**Candidates among crystals that contain palladium for a set maximum zone-centre phonon frequency without LO shift**

Which of 11 crystals that contain palladium has a maximum zone-centre phonon frequency without LO shift of 58 cm⁻¹, within 6 cm⁻¹? The maximum zone-centre phonon frequency without LO shift is calculated for one candidate at a time with PBEsol in the unnamed plane-wave code. The table lists the bulk modulus of each candidate, taken from earlier calculations.

| candidate | structure | bulk modulus (GPa) |
|---|---|---|
| CuPd2Sn | P4/mmm | 166.1 |
| Y3Zn2Pd | P4/mmm | 76.4 |
| AgAuPd2Sn | P3m1 | 127.3 |
| CuPd2Sn3 | R-3c | 113.3 |
| In2Ni3Pd | P-6m2 | 135.3 |
| Fe4Co3Pd | Im-3m | 212.0 |
| Cs4PdPt | R-3m | 12.5 |
| Ti2Pd3MoGe3 | Amm2 | 182.7 |
| Pd3Mo | I4/mmm | 243.9 |
| Ti2Al2Cu2PdPt | P-4m2 | 170.3 |
| CuPd2Sb | P3m1 | 126.0 |

The choice follows a trend from earlier results for crystals that contain palladium: where the bulk modulus is higher, the maximum zone-centre phonon frequency without LO shift is mostly higher as well.

1. The first candidate is Ti2Al2Cu2PdPt, with a maximum zone-centre phonon frequency without LO shift of 319 cm⁻¹.
2. The value is too high. Moving to a lower bulk modulus, we take Y3Zn2Pd, whose bulk modulus is 76.4 GPa, and obtain 175 cm⁻¹.
3. The last result is above the target, so Cs4PdPt follows, whose bulk modulus of 12.5 GPa is lower. It yields 61 cm⁻¹.

The result meets the target, so this crystal ends the search.